The question here is which strain along [010] under uniaxial stress sets the Fermi velocity of InAgBi (Imm2) to 10.092 ×10⁵ m/s, within 0.030 ×10⁵ m/s, and we answer it with r2SCAN calculations in VASP 6.6.1. The available settings are -2, -1, 0, +1 and +2 %, and no others.

The search begins at -2 %, where the result is 9.622 ×10⁵ m/s.

A first result below the target at the outermost setting leaves only one direction open. The search therefore turns to 0 % and finds 9.856 ×10⁵ m/s.

From a linear estimate through the last two runs, the target lies at about +2.0 %. The closest setting we can use is +2 %, which gives 10.301 ×10⁵ m/s.

A straight line through the last two runs reaches the target at about +1.1 %. The nearest available setting is +1 %, and it gives 10.076 ×10⁵ m/s.

The result meets the target within the tolerance, and the search stops after four runs.